# Screening crystals that contain mercury for a target effective hole mass

To find an effective hole mass of 0.103 mₑ within 0.020 mₑ among 11 crystals that contain mercury, we calculated the candidates one at a time with r2SCAN in VASP.

Earlier calculations give the band gap of each candidate, listed below.

```
candidate     structure  band gap (eV)
Zn3Be2HgS6         P3m1          1.347
Cd5Hg3Te6SeS         P1          0.343
MgCdHg2Te4         Pmm2          0.640
Zn2Cd2HgTe5          Cm          0.893
BaSrHgP2         Cmc2_1          0.688
Mg2Cd3HgTe6          C2          1.325
Mg5HgTe3S3         P3m1          0.728
HgF2           fluorite          1.436
ZnHg2PbTe4          R3m          0.488
MgCd2HgTe2S2         Cm          0.479
Cd6HgTe6Se           Cm          0.779
```

For crystals that contain mercury, earlier results point to a rule: a larger band gap usually means a larger effective hole mass. That guides the choice of candidates.

We start with ZnHg2PbTe4, which gives 0.218 mₑ.

That is too high, so next comes a crystal with a smaller band gap: MgCd2HgTe2S2, at 0.479 eV. It gives 0.274 mₑ.

That went the wrong way: MgCd2HgTe2S2 is further from the target, which shows that the band gap doesn't decide everything. We carry on. Since that is too high, we pick Cd5Hg3Te6SeS, whose band gap is smaller at 0.343 eV. Its result is 0.106 mₑ.

This is the crystal the search was after, found after three runs.